**Strain along [111] under uniaxial stress and the transverse strain of BeS (zinc blende)**

The aim was to find the strain along [111] under uniaxial stress that brings the transverse strain of BeS (zinc blende) to -0.467 %, within 0.050 %. I calculated it with PBEsol in GPAW 26.7.0. I can only run the calculation at the following settings: -3, -1.5, +1.5 and +3 %.

The first run, at -1.5 %, gives 0.268 %.

So far the value is too high. Since a crystal that is stretched in one direction usually shrinks across it, I moved to +3 %, which gives -0.475 %.

The result meets the target of -0.467 % within the tolerance, so the search ends after two runs.

From an interpolation between the runs, I estimate that exactly -0.467 % is reached near +2.95 %.